**The in-plane stress of SiO2 (I-42d) as we varied the biaxial strain in the (001) plane**

We wanted to find the biaxial strain in the (001) plane at which SiO2 (I-42d) had an in-plane stress of -0.58 GPa, give or take 0.10 GPa. For that we ran PBEsol in Quantum ESPRESSO 7.5. Only the settings -3, -1.5, +1.5 and +3 % are admissible for the calculations.

To begin with we ran at +3 %, and the result was 1.20 GPa.

Since more stretching needs more tensile stress, and our value was too high, we went to -1.5 % next. It came out at -0.57 GPa. So we had hit the target within the tolerance and stopped.